# Finding the biaxial strain in the (0001) plane that gives SiC3 (R3m) a chosen density

Calculations with GFN1-xTB in tblite locate the biaxial strain in the (0001) plane at which the density of SiC3 (R3m) comes to 3.24 g/cm³, accepting a deviation of 0.01 g/cm³. We compute this quantity only at -0.75, 0, +0.75 and +1.5 %.

We start at 0 % and obtain 3.21 g/cm³. Because stretching a crystal usually lowers its density and the present value is too low, we choose -0.75 % as the next setting. It gives 3.24 g/cm³. This run satisfies the tolerance and completes the search.